We want to find the thickness of a film with (110) faces at which BN (zinc blende) has an ionisation energy of 6.229 eV, within 0.020 eV. The runs are done with PBE, using VASP 6.6.1. It is worth stating the constraint explicitly: the only settings available for runs are 3.8, 6.4, 9 and 11.5 Å.

The first run, at 6.4 Å, gives 6.523 eV. The value is above the target. With a single point the direction is not yet known, so a second run follows at 11.5 Å. It gives 6.665 eV. We moved further from the target with that step. At 3.8 Å, on the opposite side, the result is 6.227 eV. With this the target of 6.229 eV is reached within the tolerance, and the search ends after three runs.